The aim is to find the pressure at which CoRuSi4 (R-3m) attains a density of 5.64 g/cm³ (tolerance 0.03 g/cm³). Calculations with r2SCAN in VASP are used to answer this. Results can be obtained at 0, 5, 10, 15 and 20 GPa. Intermediate or additional settings are not available.

A first calculation is made at 15 GPa, with the result 5.90 g/cm³. At this stage the result is too high. It is known that pressure raises the density. The search therefore moves to 10 GPa, where the value is 5.79 g/cm³. The straight line through the previous two results meets the target at about 3.2 GPa. Taking the nearest available setting, 5 GPa, the value obtained is 5.66 g/cm³. The value is sufficiently close to the target of 5.64 g/cm³, and the search is complete after three runs.